The question is which pressure brings the Fermi velocity of NbMoCN (R3m) to 5.375 ×10⁵ m/s, within 0.007 ×10⁵ m/s. Calculations with PBE in VASP 6.6.1 answer it. Runs are possible only at 0, 3, 6, 9 and 12 GPa.

Starting at 0 GPa yields 5.236 ×10⁵ m/s. The first setting lay at the edge of the range. The resulting value was too low. The search could only continue in one direction. It continued with 3 GPa. The value there is 5.284 ×10⁵ m/s. Fitting a straight line to the last two points puts the target at about 8.7 GPa. The run at 9 GPa, the nearest option, gives 5.348 ×10⁵ m/s. A straight line through the last two results points to roughly 11.5 GPa. The next run uses 12 GPa, the nearest setting. It yields 5.373 ×10⁵ m/s. The result lies within the tolerance. No further runs are needed.